Target: a volume per atom of 15.156 Å³ for ZrNb3Al2C2 (P3m1), within 0.020 Å³. Parameter: pressure. Method: r2SCAN in VASP. Permitted settings for the runs: 0, 1.5, 3 and 6 GPa.

The first run, at 3 GPa, gives 14.888 Å³. Given that the present value is too low and that pressure lowers the volume per atom, the appropriate next setting is 0 GPa. It gives 15.145 Å³. The deviation from the target is within the tolerance, which ends the search.